Using the unnamed code with PBEsol, we calculate the change in volume per atom of 13 aluminium-doped crystals that contain oxygen, one at a time, looking for a value of −2.19 % within 0.20 %.

The table below lists the distance to the site's neighbours of every candidate, taken from earlier calculations.

```
candidate	crystal structure	defect	mean distance to neighbours (Å)
MnH4Cl2O2	C2/m	Al-doped, cell of 36 atoms	1.886
CdSiSnO5	C2/c	Al-doped, cell of 32 atoms	1.763
CdO	P4_2/mnm	Al-doped, cell of 32 atoms	1.805
YScSi2O7	C2	Al-doped, cell of 33 atoms	1.754
HfPbO3	Pbam	Al-doped, cell of 40 atoms	1.832
MgZnO2	P4/mmm	Al-doped, cell of 32 atoms	1.988
MgCo3O4	P2/m	Al-doped, cell of 32 atoms	1.926
Sr3GeO5	P-43m	Al-doped, cell of 36 atoms	1.775
In2SiGeO7	Cm	Al-doped, cell of 44 atoms	1.780
CaZnC2O6	R-3	Al-doped, cell of 40 atoms	1.769
SiGeO4	C222_1	Al-doped, cell of 24 atoms	1.747
Sr2RuSnO6	I4/m	Al-doped, cell of 40 atoms	1.952
MgZn5O6	P3m1	Al-doped, cell of 36 atoms	1.804
```

Previous work on aluminium-doped crystals that contain oxygen shows that a larger distance to the site's neighbours mostly comes with a smaller change in volume per atom, which gives us a sensible order in which to try the candidates.

For Al-doped In2SiGeO7, the first candidate, the calculated change in volume per atom is 0.28 %.

This is too high, so the next candidate should have a larger distance to the site's neighbours: Al-doped MnH4Cl2O2, with 1.886 Å. It gives −4.24 %.

A straight line through the last two results puts the target at a distance to the site's neighbours of about 1.838 Å. Of the remaining candidates, Al-doped HfPbO3 comes nearest (1.832 Å), and it gives −2.20 %.

That is within the tolerance, so the search ends here after three runs.